The search covers 13 films that contain selenium, looking for an ionisation energy of 5.86 eV within 0.05 eV. I calculated the ionisation energy for one candidate at a time, with r2SCAN in VASP 6.6.1. The structures were not relaxed with the same method. That step had been done with PBE beforehand. Here is the band gap of each candidate, taken from earlier calculations:

```
candidate,crystal structure,film,band gap (eV)
Al2SeS(100),Pmn2_1,3.7 Å,2.552
Pb3TeSe2(010),C2/m,13.4 Å,0.982
ZnCdSeS(11-20),P3m1,4.1 Å,2.922
Sc2GeTe2Se2(100),Imm2,8.6 Å,0.692
SnPb4Se5(100),I4/mmm,8.8 Å,1.102
CdSe(10-10),wurtzite,3.8 Å,2.088
BaSeS(010),Cc,4.9 Å,2.013
CuSbSe2(010),Pnma,10.1 Å,0.642
Cd2SeS(11-20),R-3m,7.9 Å,0.599
Sb4Te5Se(010),C2/m,4.2 Å,1.627
BiSb3Te3Se3(010),Cm,8.3 Å,1.124
Cd2TeSe(11-20),P3m1,4.5 Å,2.522
SnPbSeS(11-20),R3m,8.5 Å,1.265
```

A helpful pattern from earlier work on films that contain selenium is that those with a larger band gap mostly have a higher ionisation energy. We can use that to decide which candidate to try. The search begins with Sc2GeTe2Se2(100). Its ionisation energy is 4.73 eV. The result is below the target. I therefore moved to a crystal with a larger band gap, namely Cd2TeSe(11-20) (2.522 eV), which gives 5.98 eV. Too high, so the next choice is a crystal whose band gap is smaller. That is BaSeS(010), at 2.013 eV, and it comes out at 5.50 eV. The value is too low. Going to a larger band gap leads to CdSe(10-10) at 2.088 eV, which gives 5.86 eV. This is close enough to the target of 5.86 eV, so the search ends here, after four runs.